### Finding the biaxial strain in the (001) plane that gives In2SiGeO7 (Cm) a chosen minimum direct gap

We want the biaxial strain in the (001) plane at which In2SiGeO7 (Cm) has a minimum direct gap of 1.90 eV, within 0.02 eV. To find it, runs are made with PBE in VASP. Calculations can be run only at the following settings: 0, +1.2, +2.4 and +3.6 %.

The first run, at 0 %, gives 2.24 eV. With the first setting already at the limit of the range and its result too high, every remaining candidate lies on one side. Next in line is +1.2 %, with a result of 2.12 eV. A straight line through the last two runs reaches the target at about +3.4 %. The nearest available setting is +3.6 %, which gives 1.90 eV. The value lies inside the tolerance, so the search finishes with three runs.